In this section I look among 14 crystals that contain samarium for one whose density of states near the Fermi level is 1.99 states/eV per atom, to within 0.10 states/eV per atom. Each candidate was calculated in turn with PBEsol, using VASP 6.6.1. The table below gives the volume per atom for each candidate, as obtained in earlier calculations.

| candidate | volume per atom (Å³) |
|---|---|
| SmBi (rock salt) | 33.3 |
| LaSm (R-3m) | 33.3 |
| LaSm (P4/mmm) | 33.1 |
| SmRuSi (P4/nmm) | 19.7 |
| Sm2O3 (P-3m1) | 14.0 |
| Sm2CuO4 (I4/mmm) | 12.6 |
| Sm2CuS4 (I4/mmm) | 20.1 |
| NaSmO2 (P6_3/mmc) | 17.8 |
| SmAgO3 (cubic perovskite) | 12.7 |
| LaSmCl6 (P-6) | 24.9 |
| RbSmS2 (R-3m) | 27.8 |
| SmTi2AlN (P4/mmm) | 16.4 |
| SmLuTe2 (R-3m) | 28.8 |
| SmO (rock salt) | 15.1 |

My choice is guided by earlier results for crystals that contain samarium, in which those with a larger volume per atom mostly also show a higher density of states near the Fermi level.

I began with LaSmCl6, for which the density of states near the Fermi level comes out as 1.08 states/eV per atom.

Since the value falls short of the target, the next candidate should have a larger volume per atom. I chose SmLuTe2 (28.8 Å³) and obtained 2.19 states/eV per atom.

The straight line through the previous two points meets the target at a volume per atom near 28.1 Å³. I chose RbSmS2, at 27.8 Å³, as the nearest remaining candidate and found 1.98 states/eV per atom.

This is the crystal I was looking for, so the search ends here, after three runs.